Lattice parameter c of ZnGeAsN (P3m1) as a function of pressure

Target: a lattice parameter c of 6.26 Å for ZnGeAsN (P3m1), within 0.01 Å. Variable: pressure. Method: PBE in VASP 6.6.1. The set of possible settings is fixed. It consists of 0, 2.5, 5 and 7.5 GPa.

At 0 GPa, the first run gives 6.36 Å.

Because pressure usually shortens the lattice parameters and the current value is too high, the next setting to try is 5 GPa. This yields 6.27 Å.

This lies within the tolerance. The search ends.